The task here is to find the strain along [100] under uniaxial stress that brings the volume per atom of HfTiSi3Ge (C2) to 15.16 Å³, with a tolerance of 0.01 Å³. The answer comes from calculations with PET-OMAD-S using UPET. Calculations are available only at the following settings: -1, -0.5, 0, +0.5 and +1 %.

The first run, at 0 %, gives 15.27 Å³. The value so far is too high. Since stretching a crystal usually gives it more volume, the next setting should lie on the side this indicates, so we try -0.5 %. It gives 15.22 Å³. From a straight line through the two most recent results, the target lies at about -1.10 %. So the next run is at -1 %, the nearest available setting. It gives 15.16 Å³. That is close enough to 15.16 Å³, and the search stops after three runs.